At which biaxial strain in the (001) plane does the in-plane stress of GeO2 (rutile) reach -5.5 GPa, within 0.8 GPa? This is answered by calculations with rev-vdW-DF2 in VASP. The admissible settings are -2, -1, +1 and +2 %, and no values between them are computed.

A first calculation at -1 % gives -3.8 GPa.

Result so far: too high. Physical basis for the next step: more stretching needs more tensile stress. Next setting: -2 %, giving -8.0 GPa. The search ends without a match. Between the neighbouring settings -2 % and -1 % the result passes the target of -5.5 GPa, yet both results lie outside the tolerance. -1 % comes closest, at -3.8 GPa. Linear interpolation puts the target at about -1.4 %.